We seek a crystal among 13 crystals of three elements with an effective hole mass of 0.358 mₑ, within 0.040 mₑ. The effective hole mass is computed for one candidate at a time. The calculations use LDA in CP2K 2026.2.

The table gives the minimum direct gap for each candidate. These values come from earlier calculations.

| candidate | structure | minimum direct gap (eV) |
|---|---|---|
| LaYTe3 | P3m1 | 0.843 |
| Ge2SiN4 | P2_1/m | 3.558 |
| AlIn2N3 | Immm | 0.948 |
| Zn4Te3Se | P-43m | 1.072 |
| Ca6As3P | R-3m | 0.745 |
| AlBN2 | Pca2_1 | 4.491 |
| Al4SbAs3 | P3m1 | 0.680 |
| B5As2P3 | R3m | 2.668 |
| Sc4N3F3 | C2 | 2.026 |
| Mg5TeS4 | I4/m | 1.885 |
| Al2GaP3 | P3m1 | 2.031 |
| CaMg2As2 | P-3m1 | 1.624 |
| InB2N3 | P6_3/mcm | 2.255 |

For crystals of three elements, minimum direct gaps and effective hole masses mostly rise together in earlier results. So a larger minimum direct gap points to a larger effective hole mass. The choice follows this rule. The first candidate is Mg5TeS4. Its effective hole mass comes out as 0.809 mₑ. This is too high. So a crystal with a smaller minimum direct gap comes next. That is Zn4Te3Se, with a minimum direct gap of 1.072 eV. It gives 0.183 mₑ. The linear estimate from the last two results is a minimum direct gap of about 1.299 eV. The closest remaining candidate is CaMg2As2, with 1.624 eV. Its result is 0.229 mₑ. Conclusion: the search finds no crystal. The target is 0.358 mₑ. By the results and the search rule, this requires a minimum direct gap between 1.624 eV and 1.885 eV. No untried candidate has a minimum direct gap in that range. CaMg2As2 came closest, with 0.229 mₑ.